**Setting the thickness of a film with (11-20) faces for a target band gap in Li3Sb (P6_3/mmc)**

We look for the thickness of a film with (11-20) faces that gives Li3Sb (P6_3/mmc) a band gap of 0.675 eV, within 0.010 eV, using PBE calculations in SIESTA 5.4.2. Before these calculations, the crystal structures were relaxed with LDA. The available runs cover 4.6, 6.8, 9.1 and 11.4 Å and nothing in between.

At 6.8 Å, the first calculation yields 0.844 eV. That is too high, and a single run does not show which way to go, so a second run follows at 11.4 Å. It gives 0.648 eV. The results at 6.8 Å and 11.4 Å bracket the target. A run at 9.1 Å, between them, yields 0.680 eV. With the target reached within the tolerance, no further runs are needed. In total the search took three runs.